The aim is to find the biaxial strain in the (010) plane at which Si3Ge2 (Cm) has a volume per atom of 21.29 Å³, to within 0.02 Å³. Calculations use CHGNet 0.3.0 in the chgnet package. Only the settings -3, -2, -1 and 0 % can be used.

The search begins at 0 %, which gives 21.72 Å³.

So far the value is too high. We know that stretching a crystal usually gives it more volume. The search therefore moves to −1 % and obtains 21.59 Å³.

A straight line through the last two runs reaches the target at about −3.3 %. The nearest available setting is −3 %. It gives 21.29 Å³.

This value is within the tolerance of the target. The search took three runs in total.

All runs described above are listed here in order.

\begin{tabular}{lr}
\hline
strain (\%) & volume per atom (Å³) \\
\hline
0 & 21.72 \\
-1 & 21.59 \\
-3 & 21.29 \\
\hline
\end{tabular}